Finding the biaxial strain in the (001) plane at which Al2GaInN4 (P-42m) reaches a target mean nearest-neighbour distance

The question is at what biaxial strain in the (001) plane the mean nearest-neighbour distance of Al2GaInN4 (P-42m) equals 1.9437 Å, give or take 0.0004 Å. Each run is an r2SCAN+D3(BJ) calculation in GPAW. Calculations can be done at -0.5, 0, +0.5 and +1 % and at no other setting.

At 0 %, the result is 1.9408 Å. We are too low at the moment. Since stretching a crystal usually moves its atoms apart, +1 % is the sensible next step. It comes out at 1.9465 Å. A straight line through the last two runs reaches the target at about +0.51 %. The nearest available setting is +0.5 %, which gives 1.9437 Å. That matches 1.9437 Å within the tolerance, so no more runs are needed.

Below is a summary of the runs, in the sequence they were carried out.

| strain (%) | mean nearest-neighbour distance (Å) |
|---|---|
| 0 | 1.9408 |
| 1 | 1.9465 |
| 0.5 | 1.9437 |